Picking out a crystal with the right change in volume per atom from point defects in crystals that contain tantalum

Among 14 point defects in crystals that contain tantalum, we look for one whose change in volume per atom comes to -0.430 %, allowing 0.100 % either way. We calculate the change in volume per atom with rev-vdW-DF2 in VASP 6.6.1, one crystal at a time.

Earlier calculations give us the distance to the site's neighbours of every candidate. These values are collected in the following table.

| candidate | crystal structure | defect | mean distance to neighbours (Å) |
|---|---|---|---|
| TaWSe2S2 | P3m1 | Cl-doped, cell of 24 atoms | 2.507 |
| ZrHfTa2Se8 | P2/m | 6.25% As | 2.627 |
| TaWMo2Se8 | P-6m2 | Cr-doped, cell of 36 atoms | 2.467 |
| TaMoSe4 | P-3m1 | 4.17% Bi | 3.039 |
| TaW3Se8 | P-6m2 | Sb-doped, cell of 36 atoms | 2.762 |
| TaSnSeS3 | Pm | Sb-doped, cell of 24 atoms | 2.697 |
| TaPtSe4 | P-3m1 | Fe-doped, cell of 24 atoms | 2.400 |
| TaMoS4 | P-6m2 | I-doped, cell of 24 atoms | 2.760 |
| Ti2TaMoSe8 | Pmm2 | Mn-doped, cell of 24 atoms | 2.499 |
| TaMoTe2Se2 | P3m1 | 12.5% Bi, +1.2% biaxial strain in the (0001) plane | 2.892 |
| HfTaTe4 | P2/m | 6.25% I | 2.978 |
| TaWS4 | P-3m1 | 4.17% As | 2.644 |
| TaMo3Se8 | P-6m2 | Br-doped, cell of 36 atoms | 2.639 |
| Ta3MoSe8 | Cm | 12.5% P | 2.455 |

Among point defects in crystals that contain tantalum, a larger distance to the site's neighbours mostly goes together with a larger change in volume per atom, as earlier results show. This gives us a useful hint for choosing the next candidate. To begin, we calculate TaWS4 with 4.17% As and obtain a change in volume per atom of 0.484 %. The result is above the target. Moving to a smaller distance to the site's neighbours leads to Cl-doped TaWSe2S2, whose distance to the site's neighbours is 2.507 Å. The calculation gives -1.513 %. Joining the last two results with a straight line points to a distance to the site's neighbours near 2.581 Å. We choose ZrHfTa2Se8 with 6.25% As, whose distance to the site's neighbours of 2.627 Å is closest, and get -0.402 %. We can stop here: this crystal meets the target of -0.430 %.